Using LAK in VASP, we look for the biaxial strain in its plane at which WTe2 (single layer) reaches a band gap of 1.18 eV, allowing 0.01 eV either way. The available settings are -0.8, 0, +0.8 and +1.6 %, and no others can be run.

The first result, at +1.6 %, is 0.95 eV. With the first run at one end of the range and its value too low, the remaining choices all lie on one side. Running 0 % gives 1.10 eV. A linear estimate from the last two runs gives about -0.85 %. The nearest setting we can use is -0.8 %, and it gives 1.18 eV. That lands within the tolerance, so we are done after three runs.